The question is at which biaxial strain in the (0001) plane the volume per atom of Ga3SbAs2 (P3m1) reaches 25.548 Å³, within 0.080 Å³. Calculations with PET-MAD-S 1.6 in UPET 0.3.1 answer it. Calculations are available only at -2, -1, 0, +1 and +2 %, so the answer must be chosen from these settings.

The search begins at 0 % with a value of 24.811 Å³.
Because stretching a crystal usually gives it more volume, a value that is too low calls for a move to +2 %. That setting gives 25.594 Å³.
With this result inside the tolerance, the search stops.
Interpolation between the runs puts the exact value of 25.548 Å³ at about +1.88 %.